## Locating a specified mean nearest-neighbour distance among crystals of space group R3m

The search covers 12 crystals of space group R3m and stops at one whose mean nearest-neighbour distance is 1.874 Å, within 0.040 Å. Calculations use MACE-MPA-0 in MACE, one candidate per run. The known mean atomic mass of the candidates is as follows.

| candidate | mean atomic mass (u) |
|---|---|
| AlIn3Sb4 | 107 |
| TiTaCN | 64 |
| CdSiN2 | 42 |
| ZnCdTe2 | 108 |
| Na3SbSeS3 | 46 |
| In2SbAs | 107 |
| Sc2O3 | 28 |
| GeSn3O8 | 46 |
| LaCeZn17 | 73 |
| ZrHfNO | 75 |
| GeSiC2 | 31 |
| AlInSbN | 69 |

Among crystals of space group R3m, a higher mean atomic mass mostly goes with a larger mean nearest-neighbour distance, according to earlier results. This guides the choice of candidates.

The search starts with GeSiC2, which gives 1.780 Å.

The result is too low, so the next candidate has a higher mean atomic mass: Na3SbSeS3, with 46 u. It gives 2.617 Å.

The result lies above the target. Next is CdSiN2, whose mean atomic mass of 42 u is lower, and the calculation gives 1.865 Å.

That is within the tolerance, which ends the search with this crystal.